Which of these 15 crystals that contain sulfur has a mean nearest-neighbour distance of 2.4998 Å, within 0.0200 Å? The mean nearest-neighbour distance is calculated with PBEsol in GPAW, one candidate at a time.

Each candidate's mean atomic mass is already available, as listed here.

```
candidate     structure  mean atomic mass (u)
KTa2AgS6           Cmmm                    70
Ge2TeS              R3m                    76
V2HgS4           spinel                    62
TaVS5                Pm                    56
Hg2TeS             R-3m                   140
Ga3SbS4          I4/mmm                    57
ZrSO              P-4m2                    46
Cu2HgSiTe3S          Cm                    96
Hf2SiGeS2         P-4m2                    87
Cr3Ag2TeSeS5         P3                    62
NaLi5S6            Amm2                    21
Na3LiZn2S4         Imm2                    33
CdZnS2           P6_3mc                    60
TiSnS4            I-4m2                    49
Hg4Se3S              Cm                   134
```

In earlier results for crystals that contain sulfur, the ones with a higher mean atomic mass mostly had a larger mean nearest-neighbour distance as well. This serves as a guide for the search.

The first crystal calculated is Hf2SiGeS2. Its mean nearest-neighbour distance is 2.6052 Å. Too high. Moving to a lower mean atomic mass, the next choice is V2HgS4 (62 u), which yields 2.4259 Å. The last two results, joined by a straight line, suggest a mean atomic mass of about 72 u. Next is therefore KTa2AgS6, at 70 u, the nearest remaining candidate, giving 2.5019 Å. The result falls within the tolerance, so this crystal is the answer and no more candidates need checking.